For LaYO3 (P3m1), we searched for the biaxial strain in the (0001) plane that brings the minimum direct gap to 5.995 eV, allowing a deviation of 0.020 eV, using G0W0@PBE as implemented in ABINIT 10.8.3. We used structures that had previously been relaxed with PBEsol. Runs are available at 0, +1, +2 and +3 % and at no other settings.

A first run at 0 % returns 6.098 eV. Because the first run was already at a limit of the range and came out too high, the remaining choices all fall on one side. +1 % was next in line and produced 5.999 eV. This is within the tolerance of the target value, so the search ends here after two runs.